The search looks among 13 crystals of space group Amm2 that contain nitrogen for one with a formation energy of −0.50 eV/atom, within 0.04 eV/atom. Candidates are calculated one by one with LDA in VASP. For each candidate, the mean nearest-neighbour distance is known from earlier calculations:

\begin{tabular}{lr}
\hline
candidate & mean nearest-neighbour distance (Å) \\
\hline
In4As3N & 2.3833 \\
Ta2VCN2 & 1.9852 \\
SnH5CI3N2 & 1.6781 \\
Al4P3N & 2.1319 \\
In4P3N & 2.3409 \\
Ga3InAs2N2 & 2.1323 \\
Ga4P3N & 2.1459 \\
Ta2NbCN2 & 2.0799 \\
SnH5CBr3N2 & 1.6075 \\
Ta2MoCN2 & 2.0431 \\
In4Sb3N & 2.4702 \\
Al2Ga2P3N & 2.1253 \\
TiTa2CN2 & 2.0556 \\
\hline
\end{tabular}

For crystals of space group Amm2 that contain nitrogen, earlier results link the mean nearest-neighbour distance to the formation energy: where the mean nearest-neighbour distance is larger, the formation energy is mostly higher. The choice of candidates follows this.

For SnH5CI3N2, the first candidate, the formation energy comes out as −0.58 eV/atom.

Since the value is below the target, Ta2VCN2 is chosen for its larger mean nearest-neighbour distance of 1.9852 Å. Its result is −1.09 eV/atom.

Ta2VCN2 goes against the rule of thumb and moves away from the target. Other factors than the mean nearest-neighbour distance play a part, and the search goes on. With the value too low, the next candidate is In4P3N, with a larger mean nearest-neighbour distance (2.3409 Å). It yields −0.09 eV/atom.

The last two results, joined by a straight line, point to a mean nearest-neighbour distance of about 2.1951 Å. Ga4P3N, at 2.1459 Å, is the closest left and gives −0.33 eV/atom.

A linear estimate from the last two results gives a mean nearest-neighbour distance of about 2.0078 Å. Of the remaining candidates, Ta2MoCN2 (2.0431 Å) is closest. It yields −1.01 eV/atom.

A straight line through the last two points suggests a mean nearest-neighbour distance of about 2.1202 Å, so Al2Ga2P3N, with 2.1253 Å, is next. It gives −0.51 eV/atom.

The target is met by Al2Ga2P3N, at −0.51 eV/atom, after six runs.